# Search of crystals of space group P6_3/mmc that contain gold by maximum zone-centre phonon frequency without LO shift

Goal: a maximum zone-centre phonon frequency without LO shift of 203.60 cm⁻¹, within 3.00 cm⁻¹. Candidates: 9 crystals of space group P6_3/mmc that contain gold. Method: PET-OMat-S in UPET 0.3.1, one candidate per run.

We already have the volume per atom of each candidate from earlier calculations. They are listed below.

```
candidate  volume per atom (Å³)
CaAuAs                    22.98
Li2AuP                    15.42
Au                        17.96
LaGaAu                    23.94
PrCdAu                    24.61
InNiAu                    17.15
SrAuAs                    25.50
MgAu3                     17.76
AuCl                      32.07
```

Among crystals of space group P6_3/mmc that contain gold, earlier results link volume per atom and maximum zone-centre phonon frequency without LO shift. A larger volume per atom mostly means a lower maximum zone-centre phonon frequency without LO shift. We pick candidates on that basis.

The first candidate is Li2AuP. Its maximum zone-centre phonon frequency without LO shift comes out as 420.52 cm⁻¹.

This is too high, so we need a larger volume per atom. PrCdAu has 24.61 Å³. Its result is 139.78 cm⁻¹.

Draw a straight line through the last two results. It meets the target at a volume per atom of about 22.52 Å³. So we try CaAuAs, whose volume per atom is 22.98 Å³. It gives 204.99 cm⁻¹.

So this is the crystal we wanted. It meets 203.60 cm⁻¹.